## Adjusting biaxial strain in the (11-20) plane in AlN (wurtzite) until the minimum optical phonon frequency matches the target

I want to find the biaxial strain in the (11-20) plane at which the minimum optical phonon frequency of AlN (wurtzite) reaches 177.5 cm⁻¹, within 0.9 cm⁻¹, using MEAM calculations in LAMMPS. I can only run the calculations at 0, +0.8, +1.6 and +2.4 %.

Run 1 at 0 %: 195.4 cm⁻¹. My starting point was already at the end of the range, and the result there was too high. That leaves only one direction to go, so the next run was +0.8 %, which gave 188.2 cm⁻¹. The last step went the right way but not far enough, so I went further, to +2.4 %. It gives 177.7 cm⁻¹. Close enough to 177.5 cm⁻¹. Search done.